Screening crystals of space group P-3m1 for a target minimum optical phonon frequency

Among 12 crystals of space group P-3m1, one with a minimum optical phonon frequency within 6.00 cm⁻¹ of 53.64 cm⁻¹ is sought. Calculations are performed with r2SCAN in VASP 6.6.1 for a single candidate at a time. The volume per atom of each candidate is known from earlier calculations and is listed below.

```
candidate	volume per atom (Å³)
Sr2CaO3	16.1
VMoN2	9.3
SrCd2As2	26.0
K2PtC2	23.8
MgCd2O3	11.9
BaCd2As2	27.8
Sc2InN3	11.9
YInN2	13.7
Y2O3	13.5
Ca2MgS3	21.2
Al3Co2	13.3
CaCd2As2	24.3
```

Since earlier results for crystals of space group P-3m1 show a lower minimum optical phonon frequency mostly where the volume per atom is larger, the candidates are chosen with this in view.

The first candidate is SrCd2As2, with a calculated minimum optical phonon frequency of 61.54 cm⁻¹.

As the result exceeds the target, the next candidate should have a larger volume per atom. BaCd2As2, at 27.8 Å³, is chosen and yields 57.14 cm⁻¹.

BaCd2As2 meets the target with 57.14 cm⁻¹, after two runs.